This section finds, by PBE+D3(BJ) calculations in VASP, the biaxial strain in the (001) plane at which the density of W4TeSe7 (Pm) comes within 0.020 g/cm³ of 9.467 g/cm³. Calculations are available only at -1.6, -0.8, 0, +0.8 and +1.6 %.

The first run, at −0.8 %, gives 9.705 g/cm³. It is known that stretching a crystal usually lowers its density. As the value so far is too high, the search continued with +0.8 %. The result was 9.461 g/cm³. This meets the target: at +0.8 %, the value is 9.461 g/cm³. The search took two runs.